## Which of the crystals of four elements has the elastic constant C11 we want?

In this exercise I search 11 crystals of four elements for an elastic constant C11 of 109.12 GPa, within 10.00 GPa, calculating one candidate at a time with MACE-MPA-0 in MACE 0.3.16. From earlier calculations I already know the volume per atom of every candidate:

| candidate | structure | volume per atom (Å³) |
|---|---|---|
| NaNb2AgO6 | R3 | 12.720 |
| TiNbSiC | R3m | 13.697 |
| Sr2TiCrO6 | P4/mmm | 12.072 |
| MgZnPb2Sb4 | I-4 | 34.859 |
| SrFePdGe2 | I-4m2 | 19.387 |
| Ta2NbSiC2 | P-3m1 | 13.279 |
| Ni2Pd2SiGe | P-6m2 | 13.103 |
| NiPd2RuGe2 | P-6m2 | 14.103 |
| Na2TaAsO6 | R-3 | 11.068 |
| ZnHgPbS3 | P3m1 | 26.990 |
| Ta3CrMo2N6 | P3m1 | 10.257 |

In earlier results for crystals of four elements, the volume per atom and the elastic constant C11 mostly move in opposite directions: a larger volume per atom usually means a lower elastic constant C11. I let this guide the search. For Ni2Pd2SiGe, the first candidate, I get an elastic constant C11 of 251.71 GPa. I need a lower value, so I go to a crystal with a larger volume per atom. For SrFePdGe2, with 19.387 Å³, I get 127.28 GPa. Too high. The next candidate should have a larger volume per atom, so I pick ZnHgPbS3 (26.990 Å³), which gives 54.50 GPa. At this point I have to report that the search found nothing. From the rule I followed and the results collected, the volume per atom of the wanted crystal should lie between 19.387 Å³ and 26.990 Å³. No candidate still on my list has a volume per atom in that range. For comparison, the closest result was SrFePdGe2's, 127.28 GPa.